This section determines the biaxial strain in the (010) plane required for Al3InAs2P2 (Pmm2) to reach a density of 3.56 g/cm³ within 0.01 g/cm³. All runs were performed in VASP at the PBEsol level. Runs can be carried out at -1.5, 0, +1.5 and +3 % and at no other settings.

Starting at 0 % gave 3.71 g/cm³.

It is known that stretching a crystal usually lowers its density. Because the current value is too high, +3 % was chosen next, and it yielded 3.56 g/cm³. The target of 3.56 g/cm³ is thereby met within the tolerance, and the search was stopped.